# WSeS (R3m): solving for the number of layers that yields a given energy above the bulk

Goal of this workflow: an energy above the bulk of 0.59 J/m² (within 0.01 J/m²) for WSeS (R3m), reached by adjusting the number of layers. Each run is a PBE+D3(BJ) calculation in GPAW. Only the following settings are available for runs: 1, 2, 3 and 5 layers.

We start at 5 layers and get 0.68 J/m². With the first run at the end of the range already too high, every remaining candidate lies on one side. The workflow picks 3 layers and obtains 0.65 J/m². We are getting closer but are not there yet, so we continue to 2 layers and obtain 0.63 J/m². We keep going the same way, now to 1 layer, since the last step did not reach the target. The result is 0.59 J/m². Since the value is within the tolerance, the workflow stops at this point.

For reference, here are all of the runs from this section in the order they were made.

| layers | energy above the bulk (J/m²) |
|---|---|
| 5 | 0.68 |
| 3 | 0.65 |
| 2 | 0.63 |
| 1 | 0.59 |